# Searching films that contain aluminium for a target surface energy

Among 11 films that contain aluminium, one with a surface energy of 2.703 J/m² to within 0.080 J/m² is sought. Each candidate in turn is calculated with MACE-MPA-0+D3(BJ) in MACE. The table below lists the mean nearest-neighbour distance of each candidate, taken from calculations made earlier.

| candidate | crystal structure | film | mean nearest-neighbour distance (Å) |
|---|---|---|---|
| Al3In3Sb2AsP3(10-10) | P31m | 6.3 Å | 2.4644 |
| Al3PN2(100) | Imm2 | 6.7 Å | 1.9181 |
| ScAl3Ga2N6(010) | C2/m | 4.5 Å | 1.9901 |
| GaAlN2(11-20) | P3m1 | 4.8 Å | 1.8469 |
| Al4SbAs3(010) | Cm | 8.2 Å | 2.4585 |
| Al4GaSb5(100) | Imm2 | 8.7 Å | 2.6465 |
| AlAs(001) | Pa-3 | 3.5 Å | 2.4231 |
| AlGaInAs3(11-20) | P3m1 | 8.1 Å | 2.4774 |
| Al2SbAs(11-20) | P3m1 | 4.2 Å | 2.4828 |
| AlN(110) | zinc blende | 4.6 Å | 1.8219 |
| AlInP2(11-20) | R3m | 8.1 Å | 2.3859 |

Previous results for films that contain aluminium show mean nearest-neighbour distance and surface energy mostly moving in opposite directions, those with a larger mean nearest-neighbour distance having a lower surface energy. This guides the selection.

AlGaInAs3(11-20) is taken first, with a result of 0.731 J/m². This is too low, so a crystal with a smaller mean nearest-neighbour distance comes next: GaAlN2(11-20), with a mean nearest-neighbour distance of 1.8469 Å. It gives 2.297 J/m². Since the value is too low, AlN(110) is chosen next for its smaller mean nearest-neighbour distance of 1.8219 Å. It yields 2.716 J/m². The result agrees with 2.703 J/m² within the tolerance, which identifies this crystal as the one sought.